Among 12 crystals of space group Fmmm, a crystal is sought with a Fermi velocity of 4.457 ×10⁵ m/s, within a tolerance of 0.100 ×10⁵ m/s. The Fermi velocity of each candidate is calculated in turn with PBE, using SIESTA. For each candidate, the mean nearest-neighbour distance has been determined in earlier calculations. These values are collected below.

| candidate | mean nearest-neighbour distance (Å) |
|---|---|
| Ta2Mo | 2.74 |
| TaMo2 | 2.73 |
| AgW2 | 2.73 |
| MnFe2 | 2.44 |
| TiW2 | 2.75 |
| NbMo2 | 2.74 |
| Fe2Co | 2.46 |
| WMo2 | 2.75 |
| TiMo2 | 2.71 |
| NbW2 | 2.75 |
| TaW2 | 2.76 |
| W2Mo | 2.75 |

Earlier results for crystals of space group Fmmm show that those with a larger mean nearest-neighbour distance mostly have a higher Fermi velocity, and this guides the choice of candidates.

The first calculation, for NbMo2, gives a Fermi velocity of 7.720 ×10⁵ m/s.

Since the value exceeds the target, the next candidate should have a smaller mean nearest-neighbour distance. The choice falls on Fe2Co (2.46 Å), which gives 4.178 ×10⁵ m/s.

Being too low, this value points to a crystal with a larger mean nearest-neighbour distance. TiMo2, with 2.71 Å, is calculated next and gives 4.509 ×10⁵ m/s.

This crystal is therefore the one sought, and the search ends.